Which of 9 crystals that contain manganese has a maximum atomic spin moment of 3.78 μB, to within 0.10 μB? Calculations with PBEsol in FLEUR MaX-R8.1, one candidate at a time, answer this. The crystal structures were relaxed beforehand with r2SCAN.

We already have the densities of states near the Fermi level of all the candidates from earlier work:

```
candidate,structure,DOS within 0.2 eV of the Fermi level (states/eV per atom)
MnO,wurtzite,0.1
MnFe2PdPt2,P4/mmm,0.7
ZrMn2,cubic Laves,1.1
MnAlNi2,Heusler,0.7
MnPtAs,P4_2/mmc,0.4
MnPd2Sn,Heusler,0.5
ThMn2,I4/mmm,1.4
MnPt,P4/mmm,0.4
MnGa4Ir3,Im-3m,0.6
```

The choice is guided by earlier results for crystals that contain manganese, in which candidates with a higher density of states near the Fermi level mostly have a smaller maximum atomic spin moment.

1. Starting with ThMn2, the result is 2.85 μB.
2. Since the value is too low, a crystal with a lower density of states near the Fermi level comes next. That is MnFe2PdPt2, at 0.7 states/eV per atom, and it yields 3.69 μB.

This is the crystal in question, found after two runs.